**Fe7Co (Im-3m): finding the right biaxial strain in the (001) plane for a target in-plane stress**

So for Fe7Co (Im-3m), we're looking for the biaxial strain in the (001) plane where the in-plane stress comes out at 3.7 GPa, within 0.7 GPa. The runs are PBEsol, done in VASP. Runs are possible at -2.4, -1.2, +1.2 and +2.4 %. That's the full list.

Let's begin at -1.2 %. We get -3.8 GPa. So far the value is too low. We know that more stretching needs more tensile stress. So the next setting is +2.4 %. It gives 7.3 GPa.

Put a straight line through those two points. The target sits at roughly +1.2 %. We run +1.2 %, the nearest setting, and get 3.8 GPa. That is close enough to 3.7 GPa. The search is done after three runs.

Let's put all the runs in one table, first to last.

| strain (%) | in-plane stress (GPa) |
|---|---|
| -1.2 | -3.8 |
| 2.4 | 7.3 |
| 1.2 | 3.8 |